**A computational search of crystals of 5 elements for a specified band gap**

This search targets a band gap of 2.04 eV, within 0.10 eV, among 10 crystals of 5 elements. Each candidate is calculated separately with PBEsol in VASP.

The mean atomic mass of each candidate is already known and listed below.

| candidate | mean atomic mass (u) |
|---|---|
| ZnCuAgSiS4 (I-4) | 49.14 |
| AlGaIn3As3P2 (Cm) | 72.79 |
| K2SiSnCO7 (P2_1/m) | 29.08 |
| Tl2SnPbIBr5 (Pmmm) | 126.11 |
| Y2ScAl2In3N8 (Pm) | 45.83 |
| CsRbAgSbCl6 (F-43m) | 66.07 |
| Ba2Sc4ZrTiO12 (Pm) | 39.28 |
| Ag4SiGePb2S8 (C2) | 75.19 |
| ZnSnPb6Te5Se3 (Amm2) | 143.89 |
| KNaTaNbO6 (R3m) | 43.19 |

The choice of the next candidate follows a trend seen in earlier results for crystals of 5 elements: a higher mean atomic mass mostly accompanies a smaller band gap. The first candidate is Y2ScAl2In3N8, with a band gap of 1.40 eV. The value is too low. Next comes K2SiSnCO7, with a lower mean atomic mass of 29.08 u, giving 3.29 eV. Drawing a straight line through the last two results suggests a mean atomic mass near 40.16 u. The nearest remaining candidate is Ba2Sc4ZrTiO12 (39.28 u), giving 2.54 eV. A straight line through the last two results puts the target at a mean atomic mass of about 46.08 u. Of the remaining candidates, KNaTaNbO6 comes nearest (43.19 u) and gives 2.05 eV. This is the crystal sought, and the search ends after four runs.